The question is which share of Ga replaced by In gives Ga3AlAs4 (Pm) a lattice parameter a of 7.283 Å, allowing a deviation of 0.030 Å. I answer it with UPET, at the PET-OMat-S level. The available settings are limited to 0, 16.7, 50, 83.3 and 100 %. No other settings can be run.

At 16.7 % the result is 7.090 Å.

That is too low, and one run does not show which way to go, so I make a second run at 0 %. It gives 7.021 Å.

A straight line through the last two runs reaches the target at about 63 %. The nearest setting available is 50 %, which gives 7.230 Å.

The last step went the right way but not far enough, so I go on to 83.3 %. It gives 7.364 Å.

Since the settings 50 % and 83.3 % are adjacent and bracket 7.283 Å without either coming within the tolerance, no setting satisfies the target. I take 50 %, with 7.230 Å, as the closest result. Linear interpolation between the two suggests about 63 %.